This search looks for a crystal with a Young's modulus of 119 GPa, within 9 GPa, among 12 crystals that contain oxygen. Each candidate in turn gets a SevenNet-0 calculation in SevenNet. Earlier calculations give the formation energy of each candidate, as listed below.

| candidate | structure | formation energy (eV/atom) |
|---|---|---|
| SrCa4O5 | C2/m | -2.925 |
| Ba3TiTa2O9 | P-3m1 | -3.026 |
| Mg2Zn3Cd2O7 | R3m | -1.644 |
| Sc2Al2SiO8 | C2/m | -3.016 |
| AlGaO3 | R3 | -2.391 |
| Ca2IrSnO6 | P4/mmm | -1.766 |
| BaSrO4 | C2/m | -1.860 |
| HfTi2NbO8 | C222 | -3.033 |
| InAg3O2 | R-3m | -0.248 |
| ZrO2 | fluorite | -3.310 |
| La3In4BiO12 | Pm | -2.260 |
| Na8GeSnO6 | P1 | -1.450 |

Among crystals that contain oxygen, a higher formation energy mostly goes with a lower Young's modulus, according to earlier results. The search uses this to choose among the candidates.

1. For the first candidate, Ba3TiTa2O9, the calculation yields a Young's modulus of 204 GPa.
2. The result lies above the target. We move to a higher formation energy and take La3In4BiO12 (-2.260 eV/atom), which yields 125 GPa.

This meets the target of 119 GPa, and the search stops after two runs.